### Searching single layers for a target electron affinity

This search targets an electron affinity of 4.36 eV (within 0.09 eV) among 10 single layers. I calculate candidates one by one with MS2 in VASP. The structures used here had been relaxed beforehand with PBEsol, a different method. For each candidate, earlier calculations provide the band gap, which I list below.

| candidate | band gap (eV) |
|---|---|
| In2TeS | 1.85 |
| AlBN2 | 3.67 |
| BN | 4.92 |
| AlN | 3.18 |
| PbO | 2.83 |
| AlB3N4 | 4.35 |
| SrPSe3 | 2.82 |
| BiSbTe3 | 0.88 |
| ZnCdBr4 | 4.02 |
| Al3BN4 | 3.20 |

For single layers, earlier results indicate that the electron affinity is mostly smaller where the band gap is larger. This guides my choice.

A first calculation for AlB3N4 yields 1.33 eV. The value lies below the target, so I select BiSbTe3, with a smaller band gap of 0.88 eV. I find 4.30 eV. This crystal is the one sought, as its value is close enough to 4.36 eV to meet the tolerance.